The question here is simple: which biaxial strain in the (001) plane gives Zr3GeO8 (I-42m) a minimum direct gap of 3.96 eV, to within 0.02 eV? We answer it step by step with PBE calculations in Quantum ESPRESSO 7.5. Runs are possible at -1.6, -0.8, 0, +0.8 and +1.6 %, and at no other settings in between or beyond these.

The first run, at 0 %, gives 4.17 eV. That is too high, and a single run cannot tell us which way to go, so we make a second run at +1.6 %. It gives 3.97 eV. This lies within the tolerance, so the search is finished after two runs.